**Tuning the volume per atom of Ti6GaBSb (P-6) through the strain along [0001] under uniaxial stress**

Target: a volume per atom of 16.043 Å³ for Ti6GaBSb (P-6), within 0.005 Å³. The strain along [0001] under uniaxial stress is varied in MACE-MPA-0 runs with MACE. Calculations can be done at -1, -0.5, 0, +0.5 and +1 % and at no other settings.

Starting at 0 % gives 16.064 Å³. Stretching a crystal usually gives it more volume. With the current value too high, the next setting is -0.5 %, which yields 16.040 Å³. That is close enough to the target of 16.043 Å³, and the search stops after two runs. By interpolation between runs, the value 16.043 Å³ falls at about -0.438 %.